## Co3NiSi4 (R3): volume per atom against biaxial strain in the (11-20) plane

Which biaxial strain in the (11-20) plane gives Co3NiSi4 (R3) a volume per atom of 10.815 Å³, within 0.030 Å³? This is found by calculation, with PBEsol in VASP. No setting other than -2, -1, 0, +1 and +2 % can be run.

A first run is made at 0 %. It gives 10.662 Å³. +2 % is tried next because the value so far is too low and stretching a crystal usually gives it more volume. The result is 10.931 Å³. On a linear estimate the target lies at about +1.1 %. The nearest setting that can be used is +1 %. It gives 10.795 Å³. This lies close enough to the target of 10.815 Å³, and the search stops after three runs.